Calculations with AM05 in VASP 6.6.1 were used to determine at which biaxial strain in the (0001) plane the density of Li3N (P6/mmm) comes to 1.285 g/cm³, within 0.005 g/cm³. Runs are available at -2, -1, 0, +1 and +2 % and at no other settings, which means the setting in question can only be one of these.

Starting at 0 %, the calculation gives 1.309 g/cm³. It is known that stretching a crystal usually lowers its density. With the current value too high, this pointed the search toward +1 %, and the run there gave 1.284 g/cm³. The result is within the tolerance of the target, which concludes the search.